### Choice of biaxial strain in the (001) plane for a target band gap of BaClF (P4/nmm)

The aim is to find the biaxial strain in the (001) plane at which the band gap of BaClF (P4/nmm) reaches 6.11 eV, within 0.01 eV. Calculations with r2SCAN in Quantum ESPRESSO are used. The crystal structures were relaxed beforehand with PBE. Calculations are available only at 0, +0.8, +1.6 and +2.4 %.

A first run at 0 % gives 6.00 eV. With the value of the first run too low at the extreme setting, the search can proceed in one direction only. It continues with +1.6 %, giving 6.07 eV.

A linear estimate from the last two runs gives about +2.51 %. The closest setting available is +2.4 %, which yields 6.10 eV. This lies within the tolerance, and the search is complete.